Which of 12 crystals that contain niobium has a bulk modulus of 43.00 GPa, within 10.00 GPa? The bulk modulus is calculated with optB88-vdW in CP2K, one candidate at a time. Values of volume per atom, known from earlier calculations, are as follows for each candidate.

```
candidate,structure,volume per atom (Å³)
NbWMo2S8,P-6m2,18.6
Nb3Ge,Pm-3n,17.3
KNbCl6,F-43m,29.1
NbAs,I4_1md,18.0
NbWMo6,Pmmm,16.2
NbN,rock salt,11.0
Ta3Nb,Fm-3m,18.1
TaNbC2,P4/mmm,11.3
NbMo3,P4/mmm,16.5
NbWTe2Se2,P3m1,25.1
NbN,NiAs type,10.8
NbZn3,Cu3Au type,15.4
```

For crystals that contain niobium, earlier results suggest that a larger volume per atom usually comes with a lower bulk modulus, so the choice follows that trend.

1. First, NbMo3 is calculated, with a bulk modulus of 237.02 GPa.
2. The result is above the target. The next candidate should have a larger volume per atom, and NbWTe2Se2 (volume per atom 25.1 Å³) gives 40.29 GPa.

With a result this close to 43.00 GPa, this crystal is the one looked for, and the search is complete.